Screening films that contain gallium for band gap

Problem: find one of 13 films that contain gallium with a band gap of 1.1 eV, allowing 0.1 eV. Calculations use r2SCAN+D4 in the unnamed plane-wave code, one candidate at a time.

From earlier calculations, the candidates have the following mean nearest-neighbour distance:

```
candidate        crystal structure                     film  mean nearest-neighbour distance (Å)
AlGaIn2P4(010)                  Cm                   10.0 Å                                 2.39
GaAlP2(11-20)                 P3m1                   11.7 Å                                 2.33
GaIn2As3(11-20)                  –  11 Å, As at the surface                                 2.54
GaSb(110)              zinc blende                    8.8 Å                                 2.63
AgGaS2(110)                  I-42d                   18.0 Å                                 2.32
Li3Al2GaO6(010)               C2/m                    4.3 Å                                 1.85
Zn2GaNO2(100)               Cmc2_1                   14.4 Å                                 1.91
GaAlAs2(11-20)                P3m1                   12.0 Å                                 2.42
Ga2PN(11-20)                  P3m1                    3.5 Å                                 1.94
Ga3AlN4(010)                  C2/m                    4.5 Å                                 2.02
Ga5AsP3N(100)                 Imm2                    3.8 Å                                 2.17
Al2Ga2SiO8(001)               C2/m                    7.5 Å                                 1.78
Ga4CdBi4S(010)                 R3m                    4.4 Å                                 2.59
```

Earlier results for films that contain gallium show that those with a larger mean nearest-neighbour distance mostly have a smaller band gap. This guides the choice of the next candidate. A first calculation, for GaSb(110), yields a band gap of 0.8 eV. The result is below target, so a smaller mean nearest-neighbour distance is called for. GaIn2As3(11-20) has 2.54 Å and comes out at 1.1 eV. This crystal is the one sought, and the search ends.